### Which of the films that contain gallium comes closest to a target ionisation energy

Among 11 films that contain gallium, which one reaches an ionisation energy of 5.35 eV, within 0.09 eV? Candidates are calculated one by one with PBE in the unnamed plane-wave code. The table below lists the mean nearest-neighbour distance of each candidate, as known from earlier calculations.

```
candidate           crystal structure                   film  mean nearest-neighbour distance (Å)
GaInO3(0001)                      R-3                 14.3 Å                               2.0085
AlGaO3(11-20)                     R-3                  9.9 Å                               1.8640
Al3GaInAs5(11-20)                 R3m                  4.1 Å                               2.4417
Ga2In2AsPN2(11-20)                  –  7 Å, P at the surface                               2.1675
AlGa2P3(010)                     Imm2                 11.7 Å                               2.3605
Ga3InP4(11-20)                   P3m1                  4.0 Å                               2.3356
LiGaTe2(11-20)                    R3m                 15.4 Å                               2.6035
AlGaIn2Sb4(010)                    Cm                  9.1 Å                               2.7308
Ga2In3As2P3(010)                   Cm                  4.1 Å                               2.4126
AlGaTeO6(100)                 P-42_1m                  6.9 Å                               1.8870
GaIn3N4(010)                       Cm                  5.2 Å                               2.0219
```

Among films that contain gallium, a larger mean nearest-neighbour distance mostly goes with a lower ionisation energy, at least in earlier results. That is a useful guide here.

For AlGaO3(11-20), the first candidate, the calculation gives 7.05 eV. That is too high, so a crystal with a larger mean nearest-neighbour distance comes next: AlGa2P3(010), whose mean nearest-neighbour distance is 2.3605 Å. It gives 5.51 eV. A straight line through the last two results puts the target at a mean nearest-neighbour distance of about 2.4121 Å. Of those left, Ga2In3As2P3(010) comes nearest (2.4126 Å), and it gives 5.33 eV. This crystal matches 5.35 eV within tolerance, which ends the search.